**Search among crystals that contain cobalt for a target density**

Using MACE and MACE-MPA-0, the density is calculated for candidates from a set of 9 crystals that contain cobalt, one at a time, until a value within 0.2 g/cm³ of 4.9 g/cm³ is found.

Candidates and their known mean atomic mass:

```
candidate     structure  mean atomic mass (u)
Fe2CoRh         Heusler                 68.38
Co8PdRu            P2/m                 67.90
CoNi2Pt3         P4/mmm                126.93
CoSi        zinc blende                 43.51
Co4NiSi10          R-3m                 38.35
TiTaAl3Co3         R-3m                 60.82
Co2NiIrSi8         C2/m                 49.45
CoNi2PtB4            Pm                 51.83
TiAlCo6          P4/mmm                 53.56
```

Earlier results for crystals that contain cobalt show that those with a higher mean atomic mass mostly have a higher density. This guides the choice of candidates.

The search begins with Co8PdRu, which gives 9.6 g/cm³. The value is too high. Co4NiSi10, with its lower mean atomic mass of 38.35 u, is calculated next and yields 4.9 g/cm³. The value lies within the tolerance around the target of 4.9 g/cm³, so this crystal is the one sought.